Among 12 crystals of space group Pmn2_1, we look for one with a maximum zone-centre phonon frequency without LO shift of 284.3 cm⁻¹, within 10.0 cm⁻¹. Each candidate is calculated in turn, using PET-OMat-S in UPET.

Earlier calculations give the following values of volume per atom for the candidates.

```
candidate,volume per atom (Å³)
ScVGe2,16.86
MgNi2AgGe2,15.33
FeNiGe2,13.42
NiPdGe,13.84
CdGeB2C,14.18
MgCuO2,11.98
ZrNiSi2,14.48
CuAg2Sn,17.83
NiPt2Ge,15.23
ZrIrSi2,15.52
ZrHfAs4,19.17
Ti2NiIrGe2,14.82
```

For crystals of space group Pmn2_1, previous results suggest that the maximum zone-centre phonon frequency without LO shift is mostly lower where the volume per atom is larger. The choice is guided by this.

For the first candidate, ZrNiSi2, the calculation gives 403.7 cm⁻¹. The result lies above the target. We therefore move to ZrIrSi2, with a larger volume per atom of 15.52 Å³, and obtain 368.6 cm⁻¹. A straight line through the last two results puts the target at a volume per atom of about 18.02 Å³. Of the candidates left, CuAg2Sn comes nearest (17.83 Å³), and it gives 160.3 cm⁻¹. The linear estimate from the last two results places the target near a volume per atom of 16.45 Å³. The closest remaining candidate is ScVGe2, at 16.86 Å³, which yields 278.1 cm⁻¹. Since the result lies within the tolerance, this is the crystal sought and no further candidates need checking.